Using the unnamed code and HSE06+D3(BJ), a series of runs was performed on SeC2S2N2 (Pnma) to locate the pressure at which its band gap equals 3.24 eV within 0.01 eV. Only the following settings can be computed: 0, 0.5, 1 and 1.5 GPa.

Starting at 1.5 GPa, the calculation returns 3.14 eV. The value from the first run, taken at an end of the range, was too low. Since the search cannot go further in that direction, it proceeds to 0.5 GPa, where the value is 3.24 eV. The tolerance is satisfied with this run, which concludes the search after two runs.